The aim of this part was to find the share of La replaced by Y at which the effective electron mass of La2Zr2O7 (Fd-3m) reached 1.10 mₑ, within 0.02 mₑ. To answer this, calculations were run with PW91 in VASP. Before these calculations, all structures had been relaxed with r2SCAN. Calculations could be done only for the settings 0, 25, 50, 75 and 100 %, and no values between or beyond these were available.

A first run was made at 25 %. It gave 0.88 mₑ.

The value was below the target. Since one run could not show the direction, a second run was made at 75 %, which gave 0.76 mₑ.

The last step had moved the result away from the target, so the search turned to the other side. The run at 0 % gave 1.10 mₑ.

This met the target of 1.10 mₑ within the tolerance, so the search was complete.